We want the biaxial strain in the (111) plane at which AlCuRu (half-Heusler) has a volume per atom of 15.333 Å³, give or take 0.020 Å³. I used RPBE in Quantum ESPRESSO to find it. The runs are limited to -3, -1.5, 0, +1.5 and +3 %.

Starting at 0 %, I got 15.523 Å³.

Right now the value is too high. Since stretching a crystal usually gives it more volume, I moved to -1.5 %. The value there is 15.431 Å³.

From the last two runs, a linear estimate gives about -3.1 %. The closest available choice is -3 %. The result there is 15.330 Å³.

That is within the tolerance, so the search stops here.

This table gives each run in the order I made it.

| strain (%) | volume per atom (Å³) |
|---|---|
| 0 | 15.523 |
| -1.5 | 15.431 |
| -3 | 15.330 |